## Finding the biaxial strain in the (100) plane that gives Si6Ge7Sn (C2) the in-plane stress I want

Which biaxial strain in the (100) plane brings the in-plane stress of Si6Ge7Sn (C2) to -1.5 GPa, within 0.1 GPa, can be answered with PBEsol calculations in the unnamed code, and that is what was done here. We can run the calculation at -1, -0.5, +0.5 and +1 % and at no other setting.

The search begins at -0.5 %, which gives -0.8 GPa. At this point the result is too high. We know that more stretching needs more tensile stress, so the search moves to -1 %, and that run gives -1.5 GPa. This is close enough to the target of -1.5 GPa, and the search ends after two runs.